**Crystals of space group P-3m1 that contain oxygen with a target minimum direct gap: a computational search**

A crystal with a minimum direct gap of 2.857 eV within 0.070 eV is sought among 9 crystals of space group P-3m1 that contain oxygen. The calculations, performed one candidate at a time, employ r2SCAN in VASP. The following table gives the formation energy of the candidates, taken from previous calculations.

<table>
<tr><th>candidate</th><th>formation energy (eV/atom)</th></tr>
<tr><td>BaSr2Ti3O9</td><td>-3.48</td></tr>
<tr><td>Ti3SnPb2O9</td><td>-2.51</td></tr>
<tr><td>HfSiO4</td><td>-3.14</td></tr>
<tr><td>La2LuAl3O9</td><td>-3.60</td></tr>
<tr><td>Hf3SnPb2O9</td><td>-2.76</td></tr>
<tr><td>Zr3SnPb2O9</td><td>-2.65</td></tr>
<tr><td>Sr3HfTi2O9</td><td>-3.57</td></tr>
<tr><td>MgZn2O3</td><td>-2.05</td></tr>
<tr><td>Hf2GeO6</td><td>-2.90</td></tr>
</table>

The choice of the next candidate is informed by earlier results for crystals of space group P-3m1 that contain oxygen, in which the minimum direct gap tends to be smaller where the formation energy is higher.

1. The search starts with Hf3SnPb2O9, which gives 2.594 eV.
2. With the result too low, Hf2GeO6 is selected for its lower formation energy (-2.90 eV/atom). Its calculated value is 2.823 eV.

This identifies the crystal sought, and no further candidates need to be examined.